The task is to determine the biaxial strain in the (001) plane that brings the band gap of ZrHfO4 (P-4m2) to 4.85 eV within 0.02 eV. All runs use r2SCAN+rVV10 in VASP 6.6.1. The crystal structures were relaxed beforehand with a different method, PBE. The set of permitted settings is -1, 0, +1 and +2 %. Runs outside this set are not possible.

Starting at 0 %, the calculation gives 4.78 eV. With the value too low and no direction yet known, the next setting is +2 %. Result: 4.37 eV.

The last step went in the wrong direction. The next run is at -1 %, on the other side. It gives 4.85 eV. This is within tolerance of the target, and the search ends.